Search over 13 molybdenum-doped crystals for a substitution energy of 1.03 eV, to within 0.10 eV. Calculations: MACE-MPA-0 in MACE 0.3.16, one crystal at a time.

The candidates and their distances to the site's neighbours, known from earlier runs:

| candidate | crystal structure | defect | mean distance to neighbours (Å) |
|---|---|---|---|
| Fe | bcc | Mo-doped, cell of 32 atoms | 2.512 |
| LaOs4As12 | Im-3 | Mo-doped, cell of 34 atoms | 2.517 |
| Mg2TaN3 | C2/m | Mo-doped, cell of 36 atoms | 2.126 |
| Cu3PSe4 | I-42m | Mo-doped, cell of 40 atoms | 2.398 |
| Hf3TiN4 | C2/m | Mo-doped, +1.5% biaxial strain in the (010) plane, cell of 32 atoms | 2.299 |
| Zr2InN | P6_3/mmc | Mo-doped, cell of 32 atoms | 2.184 |
| Zr3TiN4 | Pm-3m | Mo-doped, cell of 32 atoms | 2.325 |
| IrRu | Cm | Mo-doped, cell of 30 atoms | 2.727 |
| ZrN | rock salt | Mo-doped, cell of 32 atoms | 2.298 |
| Ta | bcc | Mo-doped, cell of 32 atoms | 2.823 |
| TaNbP2 | C2 | Mo-doped, cell of 36 atoms | 2.487 |
| ZrHf2CN2 | P3m1 | Mo-doped, cell of 24 atoms | 2.294 |
| Ta2NbN3 | P3 | Mo-doped, cell of 36 atoms | 2.056 |

Guide for the search: among molybdenum-doped crystals, the distance to the site's neighbours and the substitution energy have mostly moved in opposite directions in earlier results, a larger distance to the site's neighbours going with a lower substitution energy.

1. Started with Mo-doped ZrN. Its substitution energy comes out at 2.87 eV.
2. Result above target. Next candidate Mo-doped LaOs4As12, whose distance to the site's neighbours of 2.517 Å is larger. It gives 1.08 eV.

This is the crystal sought (target 1.03 eV). Search stopped after two runs.